The question here is at which biaxial strain in the (001) plane the volume per atom of NiPtS2 (Pmmm) reaches 18.30 Å³, within 0.07 Å³. We answer it with PBE calculations in CP2K 2026.2. We were able to run the calculations at -3, -1.5, 0, +1.5 and +3 %, and at no other settings.

A first calculation at 0 % gives a value of 17.59 Å³. With the value too low, the choice of the next setting follows from the fact that stretching a crystal usually gives it more volume. Accordingly, +1.5 % is tried next, and it yields 17.92 Å³. A straight line through the last two runs reaches the target at about +3.2 %. The nearest available setting is +3 %, which gives 18.26 Å³. This is within the tolerance, and the search ends with three runs in total.

The runs are gathered below in the order they were performed.

\begin{tabular}{lr}
\hline
strain (\%) & volume per atom (Å³) \\
\hline
0 & 17.59 \\
1.5 & 17.92 \\
3 & 18.26 \\
\hline
\end{tabular}